The pressure is sought at which In2Ge2O7 (C2/m) has a density of 6.3 g/cm³, with a tolerance of 0.1 g/cm³. Calculations with PBEsol in VASP 6.6.1 decide the question. Runs can be performed at 0, 5, 10 and 15 GPa, and at no other setting.

Run 1: at 0 GPa, result 5.6 g/cm³.

Present result: too low. Relevant relation: pressure raises the density. Next setting: 10 GPa. Result at 10 GPa: 6.1 g/cm³.

Assuming a straight line through the last two results, the target lies near 14.0 GPa. The run is made at the closest available setting, 15 GPa, and gives 6.3 g/cm³.

With this result the target of 6.3 g/cm³ is reached within the tolerance, and the search stops.